This entry looks for the biaxial strain in the (001) plane at which Fe3O4 (Fd-3m) has an in-plane stress of -2.136 GPa, within 0.300 GPa. The runs use PBE in VASP 6.6.1. The choice of setting is limited to -2.4, -1.2, +1.2 and +2.4 %.

The first run, at +1.2 %, gives 1.765 GPa. A value that is too high calls for a change of setting. It is known that more stretching needs more tensile stress. This points to -1.2 %. With -1.2 %, the value is -1.319 GPa. The last change moved the value the right way. Going further, to -2.4 %, gives -2.154 GPa. The result of -2.154 GPa at -2.4 % meets the target of -2.136 GPa. In total the search needed three runs.

Runs, in the order performed:

| strain (%) | in-plane stress (GPa) |
|---|---|
| 1.2 | 1.765 |
| -1.2 | -1.319 |
| -2.4 | -2.154 |